# Setting the ionisation energy of Sb4Te3Se3 (single layer) by adjusting the strain along a shortest lattice vector under uniaxial stress

At what strain along a shortest lattice vector under uniaxial stress does Sb4Te3Se3 (single layer) reach an ionisation energy of 5.22 eV, to within 0.01 eV? Calculations with LAK in VASP 6.6.1 answer this. Before these calculations, all structures had been relaxed using PBE. The runs are restricted to 0, +0.75, +1.5 and +2.25 %. No other settings can be used.

At +1.5 %, the first value obtained is 5.25 eV. Too high, then, and with one run there is no telling which direction helps. A run at +2.25 % follows and yields 5.28 eV. The linear estimate based on the last two results is about +0.75 %, so the next run is at +0.75 %, the nearest available setting. It gives 5.22 eV. This meets the target of 5.22 eV within the tolerance, so no further runs are needed.